Finding the share of Zn replaced by Mg that gives ZnTe (zinc blende) a chosen effective hole mass

For ZnTe (zinc blende), the effective hole mass should reach 0.28 mₑ, within 0.01 mₑ. The share of Zn replaced by Mg needed is found with PBE in VASP. Calculations are available only at 0, 25, 50, 75 and 100 %.

The first result, at 25 %, is 0.23 mₑ. A second run is needed to find the direction, as the value is too low. At 75 % it gives 0.35 mₑ.

The last two runs, joined by a straight line, point to about 46 %. At 50 %, the nearest available setting, the value is 0.28 mₑ. The target is reached at 50 %, where the value is 0.28 mₑ.